Goal: find, among 11 crystals that contain hafnium, a crystal whose effective hole mass is 2.1 mₑ within 0.1 mₑ. Calculations use r2SCAN in GPAW, one candidate at a time.

Band gaps for each candidate, from earlier calculations:

| candidate | band gap (eV) |
|---|---|
| HfSiO4 (P2_1/c) | 3.7 |
| ZrHfPb2O6 (R3m) | 3.5 |
| CaHfN2 (I4_1/amd) | 0.5 |
| HfPbN2 (P4/nmm) | 1.0 |
| HfSiS4 (I4_1/amd) | 2.0 |
| HfSi2GeO8 (P-1) | 3.5 |
| ZrHfSnPb3O9 (Pm) | 3.2 |
| HfSi2GeO8 (Immm) | 3.2 |
| HfPbO3 (cubic perovskite) | 2.9 |
| HfSnSO2 (P4/mmm) | 0.9 |
| Zr3HfS8 (Amm2) | 1.2 |

Among crystals that contain hafnium, a larger band gap has mostly gone with a larger effective hole mass in earlier results, so the choice is made with that in mind.

First candidate: HfSiS4, with an effective hole mass of 1.0 mₑ. Below target, so the next pick is HfSiO4, whose band gap, 3.7 eV, is larger. Result: 2.1 mₑ. Close enough to 2.1 mₑ. This crystal is the one, found after two runs.